Finding the thickness of a hydrogen-capped film with (11-20) faces that gives Ge (P6_3/mmc) the wanted band gap

At what thickness of a hydrogen-capped film with (11-20) faces does the band gap of Ge (P6_3/mmc) come to 3.01 eV, within 0.09 eV? This is settled by calculations with SIESTA using PBEsol+D3(BJ). All crystals were first relaxed at the r2SCAN level, and these structures were then used throughout. In practice this question can only be addressed at 4, 6, 8 and 10 Å, since these are the only settings at which runs are possible.

At 8 Å, the initial calculation yields 1.58 eV.

The result falls short of the target, but one run alone does not reveal which way to move, so a further calculation at 10 Å follows and gives 1.22 eV.

Since the last step led away from the target, the calculation is placed on the other side at 6 Å and returns 2.13 eV.

Moving in the right direction without yet reaching the target, the search proceeds to 4 Å, where the result is 2.95 eV.

As this result falls within the tolerance around the target of 3.01 eV, the search stopped at this point.